This section shows how to search a set of 14 crystals of space group Fm-3m for a formation energy of −2.208 eV/atom, within 0.100 eV/atom. The formation energy of each candidate is calculated in turn with PBEsol in VASP 6.6.1. For each candidate, the volume per atom is known from earlier calculations and is shown below.

```
candidate  volume per atom (Å³)
HfNbSn2O6                13.382
BaSrMo2O6                12.704
InMo3                    16.385
FeCo8S8                  13.069
La2TiCuO6                11.776
Sr2TiBiO6                13.856
CrW3                     14.679
K2TaSbO6                 12.608
Cr3W                     12.359
La2TiCuS6                19.705
Zr3V                     19.877
Cs2ScInH6                18.355
Si3Sn                    17.561
PdPt3                    15.021
```

Among crystals of space group Fm-3m, a larger volume per atom has mostly gone together with a higher formation energy in earlier results. This helps us decide which candidate to try next.

1. We begin with BaSrMo2O6. Its formation energy comes out as −2.523 eV/atom.
2. The result lies below the target. We therefore turn to HfNbSn2O6, which has a larger volume per atom of 13.382 Å³, and obtain −2.255 eV/atom.

This is the crystal we were looking for, and the search ends here after two runs.